The target is a volume per atom of 16.4 Å³ for W3Mo (R-3m), with a tolerance of 0.1 Å³. The setting varied is the biaxial strain in the (11-20) plane. Each run uses r2SCAN in VASP 6.6.1. The set of possible settings was limited to 0, +1.2, +2.4 and +3.6 %.

The first run, at 0 %, gives 15.9 Å³. The value obtained so far is too low. Since stretching a crystal usually gives it more volume, the search moves to +2.4 %. This run gives 16.4 Å³. This is close enough to the target value of 16.4 Å³. The search therefore ends.